The biaxial strain in its plane at which the band gap of GeSnI4 (single layer) attains 1.89 eV, to within 0.01 eV, is to be determined. For this purpose, calculations are carried out with PBE using GPAW 26.7.0. The settings open to calculation are restricted to -1.5, -0.75, 0, +0.75 and +1.5 %.

At +1.5 %, the first run yields 1.81 eV. A value that is too low was obtained in the first run, which used the end point of the range of settings. The remaining settings all lie on one side of it, and 0 % is taken next. It gives 1.86 eV.

A straight line through the last two runs reaches the target at about −0.90 %. The nearest available setting is −0.75 %, which gives 1.89 eV. This is within the tolerance, and the search ends.